The pressure at which the density of AlBiS3 (R3c) reaches 5.391 g/cm³, within 0.006 g/cm³, was sought by calculations at the PBEsol level with Quantum ESPRESSO. Calculations can be performed only at the following settings: 0, 0.5, 1 and 1.5 GPa.

At 1 GPa, a value of 5.351 g/cm³ was obtained in the first run.

A value that is too low has been obtained up to this point. Since pressure raises the density, the setting 1.5 GPa is selected next, and the result is 5.391 g/cm³.

The tolerance is met, and the search is concluded with two runs in total.